Selecting among crystals of space group Cm by bulk modulus

Which of 9 crystals of space group Cm has a bulk modulus of 184.92 GPa, within 6.00 GPa? The bulk modulus is calculated with PET-OMat-S in UPET, one candidate at a time.

The mean nearest-neighbour distance of every candidate is already known from earlier calculations. The table lists these values.

```
candidate,mean nearest-neighbour distance (Å)
AlGa6SbAs6,2.5009
SiGe3Sn2,2.5276
TaNbAsP,2.5664
Zn3HgTe2SeS,2.5109
Ti3W3C5,2.0815
AlGa3In2Sb5As,2.6690
Si5SnC6,1.9062
Si7Ge8C,2.2983
Sc2Sn2Se5,2.7258
```

For crystals of space group Cm, earlier results link mean nearest-neighbour distance and bulk modulus: where the mean nearest-neighbour distance is larger, the bulk modulus is mostly lower. This trend guides the choice.

Starting with Sc2Sn2Se5, the bulk modulus comes out as 40.61 GPa. Below the target: the next choice is Si7Ge8C, with a smaller mean nearest-neighbour distance of 2.2983 Å, giving 77.15 GPa. This is too low, so the next candidate has a smaller mean nearest-neighbour distance: Si5SnC6, at 1.9062 Å. It gives 187.66 GPa. This crystal is the one sought, and the search ends.